**Adjusting share of Se replaced by Te to reach a set volume per atom in GaInSe2 (I4/mcm)**

For GaInSe2 (I4/mcm), the share of Se replaced by Te was sought at which the volume per atom equalled 25.74 Å³ to within 0.20 Å³. The runs used PET-OMAD-S in UPET. The workflow allowed runs at 0, 25, 50, 75 and 100 % and at no other settings.

A first calculation was made at 100 %. The result was 28.44 Å³.

A value that was too high came from the first run, which had used the setting at the end of the range. The search therefore continued with 50 % on the only side left, and this run gave 26.70 Å³.

A linear estimate from the last two runs put the target at about 22 %, so the next run was made at the nearest available setting, 25 %. It gave 25.71 Å³.

This was within the tolerance of the target, and the search ended after three runs.

The runs are tabulated below in the order in which they were performed.

```
share replaced (%)  volume per atom (Å³)
100                                28.44
50                                 26.70
25                                 25.71
```